### Looking among crystals of space group C2/m for one with a given mean nearest-neighbour distance

To find a crystal among 14 crystals of space group C2/m with a mean nearest-neighbour distance of 2.4445 Å (within 0.0400 Å), I calculated candidates one at a time using PET-OMat-S+D3(BJ) in UPET. The table lists the known mean atomic mass for each candidate.

```
candidate     mean atomic mass (u)
Lu2Si2O7                      47.1
ZrSeS                         67.4
YAlInN3                       45.5
MgCdI4                       107.4
ScInN2                        46.9
Zr3Se2S4                      62.2
Sb2TeSe2                     105.8
Cs4ZrHfI8Br4                 118.7
InBr3                         88.6
Sc3GaN4                       32.6
AlSe                          53.0
As2Te3                       106.5
CuSbCl4                       54.5
ScGaO3                        32.5
```

The choice is guided by a trend seen in earlier results for crystals of space group C2/m: a higher mean atomic mass mostly goes with a larger mean nearest-neighbour distance. First up is Cs4ZrHfI8Br4, which gives 3.0347 Å. To bring the value down, ZrSeS is next, as its mean atomic mass is lower (67.4 u). The result is 2.5940 Å. From a linear estimate, the target should be near a mean atomic mass of 50.0 u. Among the remaining crystals, Lu2Si2O7 (47.1 u) is closest and gives 1.7375 Å. Based on a straight line through the previous two results, a mean atomic mass of about 63.9 u should do it. That makes Zr3Se2S4 (62.2 u) the best choice left, and it gives 2.5776 Å. The last two results, joined by a straight line, reach the target at a mean atomic mass of about 59.8 u. So next is CuSbCl4, with 54.5 u, giving 2.5816 Å. That moved away from the target for CuSbCl4, so the rule based on mean atomic mass clearly has limits. Since the result is above the target, I picked AlSe, with a lower mean atomic mass of 53.0 u, and got 2.4652 Å. This crystal matches 2.4445 Å within tolerance, which ends the search.